## Search among crystals that contain yttrium for a specified formation energy

Among 12 crystals that contain yttrium, the one with a formation energy of -0.670 eV/atom, within 0.100 eV/atom, was sought. The formation energy was calculated for one candidate at a time at the PBEsol level with SIESTA 5.4.2.

Earlier calculations provide the volume per atom for every candidate. These values are given below.

\begin{tabular}{lr}
\hline
candidate & volume per atom (Å³) \\
\hline
Y3AlO6 (R3) & 12.5 \\
YCuO2 (R-3m) & 15.2 \\
YTaO4 (C2/c) & 12.1 \\
YPt5 (P6/mmm) & 17.7 \\
Y2ScInN4 (I-4m2) & 13.3 \\
Y2GaInN4 (P-42m) & 15.7 \\
Y2PTe2S (P-3m1) & 23.7 \\
Cs2NaYCl6 (Fm-3m) & 30.0 \\
Y2ScGaN4 (C2/m) & 12.6 \\
YBiO4 (C2/c) & 13.2 \\
YHfN2 (P4/mmm) & 12.7 \\
Ba2YCu3O7 (Pmmm) & 13.1 \\
\hline
\end{tabular}

Candidates were selected with the help of earlier results for crystals that contain yttrium, which show that a larger volume per atom mostly coincides with a higher formation energy.

The first candidate was Y2ScInN4, for which a formation energy of -1.589 eV/atom was obtained.

As the value was too low, YPt5 was taken next because of its larger volume per atom of 17.7 Å³. A value of -0.638 eV/atom was obtained.

This crystal is therefore the one that was sought, and the search was ended.